Goal: which of 13 films with (110) faces has an electron affinity of 3.3 eV, within 0.1 eV? Electron affinity calculated one candidate at a time, with PBE0@PBE in GPAW 26.7.0. Structures were relaxed beforehand with a different method, PBEsol.

The table lists the band gap for each candidate. These values come from earlier calculations.

```
candidate,crystal structure,film,band gap (eV)
SiGe(110),zinc blende,"11.7 Å, H-capped",2.2
MgO(110),rock salt,17.9 Å,4.5
Rb4HCl3(110),P4/mmm,9.7 Å,4.5
InP(110),–,"8 Å, P at the surface",2.6
SiTe2(110),I-42d,15.5 Å,2.2
Na2BrCl(110),P4/mmm,11.5 Å,6.6
InAs(110),–,"9 Å, As at the surface",2.1
K2SiF6(110),Fm-3m,8.6 Å,9.7
Pb3TeSe2(110),I4/mmm,9.3 Å,1.7
ZrHfO4(110),I4_1/a,3.6 Å,6.3
SiCO4(110),C222_1,4.4 Å,9.1
SrF2(110),fluorite,10.2 Å,8.2
CsI(110),CsCl type,15.9 Å,5.2
```

Among films with (110) faces, earlier results link a larger band gap to a smaller electron affinity in most cases. The choice follows this. First calculation, SiGe(110): 2.9 eV. This is below the target, so a crystal with a smaller band gap is next: Pb3TeSe2(110), with 1.7 eV. It gives 3.3 eV. This is the crystal we were looking for. The search ends.